This search looked for the strain along [100] under uniaxial stress that brought the transverse strain of W3Mo (P2/m) to -0.29 %, with a tolerance of 0.06 %, using SevenNet-l3i5 in SevenNet. Calculations could be carried out only at -1.5, -0.75, +0.75 and +1.5 %.

A first calculation was made at -0.75 %. The result was 0.29 %.

Because a crystal that is stretched in one direction usually shrinks across it, a result that was too high indicated which side to search next. The workflow ran +0.75 % and obtained -0.29 %. With the result within the tolerance around the target of -0.29 %, the search was complete after two runs.